**What pressure gives Mg2Cd4Te3Se3 (P3m1) the wanted lattice parameter a**

Target for Mg2Cd4Te3Se3 (P3m1): a lattice parameter a of 4.33 Å, within 0.01 Å. I vary the pressure and calculate each setting with PET-OMAD-S in UPET. Runs are possible at 0, 1.5, 3 and 6 GPa only, so I have to work with those points.

At 0 GPa the first run gives 4.42 Å.

The last result is too high, and pressure usually shortens the lattice parameters. I therefore chose 1.5 GPa as the next setting. Result: 4.38 Å.

From a straight line through the last two runs the target should lie at about 3.4 GPa. At 3 GPa, the closest I can use, I get 4.33 Å.

The result matches the target of 4.33 Å closely enough, so I end the search.